Candidates among crystals of space group Amm2 for a required density of states near the Fermi level

The question is which of 10 crystals of space group Amm2 has a density of states near the Fermi level of 0.32 states/eV per atom, within 0.03 states/eV per atom. Candidates were calculated one after another with optB88-vdW using SIESTA 5.4.2. The structures used had been relaxed beforehand with PBEsol. Each candidate's mean atomic mass, known beforehand, is shown below.

```
candidate   mean atomic mass (u)
Ni3Cu3Sn2                   75.5
LuNiC2                      64.4
Co3Ni2Rh                    66.2
Zr2HfTiN2                   72.8
MnFeCo3Pd3                  75.9
NbWSi3Ge                    72.3
LaNiC2                      55.4
YNiC2                       42.9
MnFePd3Pt3                 126.9
MnFeNi3Pd3                  75.8
```

In the search, use was made of the tendency, seen in earlier results for crystals of space group Amm2, of a higher mean atomic mass to go mostly with a higher density of states near the Fermi level.

First, LaNiC2 was calculated, yielding a density of states near the Fermi level of 0.51 states/eV per atom.

Too high a result led to the choice of a crystal with a lower mean atomic mass, namely YNiC2 (42.9 u), which yielded 0.32 states/eV per atom.

This crystal is thus the one that was looked for, and no further candidates were calculated.